Screening of crystals that contain molybdenum for a specified formation energy

Among 8 crystals that contain molybdenum, the crystal with a formation energy of -0.962 eV/atom, within 0.100 eV/atom, was searched for by calculating candidates individually with LDA in SIESTA.

For reference, the previously calculated mean nearest-neighbour distance of each candidate is given in the table.

| candidate | mean nearest-neighbour distance (Å) |
|---|---|
| Ni6MoSn (P2_1/m) | 2.46 |
| Ni3Mo3SiGe2 (P-6) | 2.36 |
| W6Mo (C2/m) | 2.71 |
| VWMo2SO7 (Cm) | 2.01 |
| SrMoO4 (I4_1/a) | 1.90 |
| Mo2Se3S (P-6m2) | 2.49 |
| TaMoO4 (P2_1/c) | 2.00 |
| Hf2MoSi6 (I4/mmm) | 2.62 |

Earlier data for crystals that contain molybdenum suggest that the mean nearest-neighbour distance and the formation energy vary together: where the mean nearest-neighbour distance is larger, the formation energy is mostly higher as well. The choice of candidates followed this pattern.

Ni6MoSn was calculated first, with a formation energy of -0.156 eV/atom. To lower the value, a candidate with a smaller mean nearest-neighbour distance was selected. Ni3Mo3SiGe2, with 2.36 Å, gave -0.321 eV/atom. Joining the last two results by a straight line gives a mean nearest-neighbour distance of approximately 1.97 Å for the target. The candidate nearest to this, TaMoO4 (2.00 Å), returned -2.632 eV/atom. With the result below the target, the search moved to VWMo2SO7, whose mean nearest-neighbour distance is larger at 2.01 Å, and obtained -2.197 eV/atom. The search was therefore concluded without a match. The results, taken together with the guiding rule, place the mean nearest-neighbour distance of the sought crystal between 2.01 Å and 2.36 Å, whereas no remaining candidate lies in that interval. Of the crystals examined, Ni3Mo3SiGe2 came nearest, with -0.321 eV/atom.